The goal is a crystal with a density of 5.50 g/cm³. A deviation of up to 0.20 g/cm³ is accepted. There are 10 crystals of three elements to choose from. We calculate them one by one with PBE in VASP 6.6.1.

The table below gives the known mean atomic mass of each candidate.

```
candidate  structure  mean atomic mass (u)
HfB2O5        P2_1/c                    35
Zn5CoO6           Cm                    40
Ag3AuCl4      I4/mmm                    83
AlAgO2           R3m                    42
Na3BrCl2        Immm                    37
PbSO3         P2_1/m                    57
Al6P5N          C222                    28
SiGeO4          P6_3                    27
YGa3N4          Cmmm                    44
VAlBi         P3_112                    96
```

Among crystals of three elements, earlier results link a higher mean atomic mass to a higher density in most cases. This guides the search.

For Na3BrCl2, the first candidate, the density is 2.49 g/cm³.

Since the result is too low, Ag3AuCl4 comes next. Its mean atomic mass of 83 u is higher. The calculation gives 6.17 g/cm³.

The value exceeds the target. A lower mean atomic mass is called for. YGa3N4 has 44 u and gives 6.61 g/cm³.

This result goes the wrong way. By the rule of thumb, YGa3N4 should have come closer. Clearly the mean atomic mass is not the only factor. The search continues. Since the result is too high, Zn5CoO6 comes next. Its mean atomic mass of 40 u is lower. The calculation gives 5.40 g/cm³.

This is the crystal that was sought.